The question is at which strain along [0001] under uniaxial stress the mean nearest-neighbour distance of Al3NO3 (R-3m) reaches 1.854 Å, within 0.001 Å. I approached it with PBEsol calculations in VASP 6.6.1. Calculations can only be run at the following settings: -1, 0, +1 and +2 %.

At -1 %, the calculation gives 1.849 Å.

Because stretching a crystal usually moves its atoms apart, and the current value is too low, the appropriate next step is 0 %. The run there gives 1.854 Å. The target is met at 0 %, where the calculation gives 1.854 Å. In total, two runs were made.